We ask at which biaxial strain in the (001) plane the strain normal to the plane of Na2Li3F5 (I4/mmm) reaches 1.074 %, within 0.200 %, and answer with PET-MAD-S 1.6 calculations in UPET. Runs are available at -3, -1.5, +1.5 and +3 % and at no other setting.

The first run, at −3 %, gives 1.611 %. It is known that a crystal that is stretched in a plane usually gets thinner across it. As the present result is too high, the search continues with −1.5 % and finds 0.756 %. Settings −3 % and −1.5 % are neighbours, and their results enclose the target of 1.074 %. Neither result lies within the tolerance, so the search stops without a match. The nearest result belongs to −1.5 % (0.756 %), and a straight line between the two reaches 1.074 % at roughly −2.1 %.